The task is to find, among 11 crystals of two elements, one with a Fermi velocity of 4.0 ×10⁵ m/s, to within 0.2 ×10⁵ m/s. Each candidate is calculated separately with LDA in Quantum ESPRESSO 7.5. Before these calculations, the structures had been relaxed with another method, r2SCAN.

The following table gives the known mean atomic mass of every candidate.

| candidate | structure | mean atomic mass (u) |
|---|---|---|
| TaN | NiAs type | 97.5 |
| TiSe | NiAs type | 63.4 |
| GaSb | I-4m2 | 95.7 |
| TiAl | P4/nmm | 37.4 |
| Cr2Ga | I4/mmm | 57.9 |
| KS | P6_3/mmc | 35.6 |
| SnC | WC type | 65.4 |
| NbN | NiAs type | 53.5 |
| MnGa2 | P4/mmm | 64.8 |
| WN | wurtzite | 98.9 |
| Cr2Al | I4/mmm | 43.7 |

Earlier data on crystals of two elements show a tendency that helps here. Those with a higher mean atomic mass mostly also have a higher Fermi velocity, and the next candidate is chosen accordingly. The first calculation, for SnC, gives a Fermi velocity of 8.0 ×10⁵ m/s. Because this is too high, we try KS, which has a lower mean atomic mass (35.6 u), and obtain 0.7 ×10⁵ m/s. Joining the last two results by a straight line, the target falls at a mean atomic mass of roughly 49.1 u. Among those left, NbN with 53.5 u is nearest, and its result is 4.1 ×10⁵ m/s. The search ends with this crystal, after three runs.